# Mean nearest-neighbour distance of TiAl2 (Cmmm) as a function of strain along [010] under uniaxial stress

For TiAl2 (Cmmm), the mean nearest-neighbour distance is to be brought to 2.720 Å, within 0.001 Å, by choice of strain along [010] under uniaxial stress. Each run is a calculation with PET-OMAD-S in UPET. The set of settings for which results can be obtained is limited to -1, 0, +1 and +2 %.

A first calculation at -1 % returns 2.698 Å.

With the value too low, the next setting is chosen on the side indicated by physics: stretching a crystal usually moves its atoms apart. This gives 0 %, with the result 2.705 Å.

The linear estimate from the last two runs is about +2.1 %. The next run is at the nearest setting, +2 %, and gives 2.720 Å.

This meets the target 2.720 Å within the tolerance. The search ends, having taken three runs.

The complete sequence of runs is given in the following table.

```
strain (%)  mean nearest-neighbour distance (Å)
-1                                        2.698
0                                         2.705
2                                         2.720
```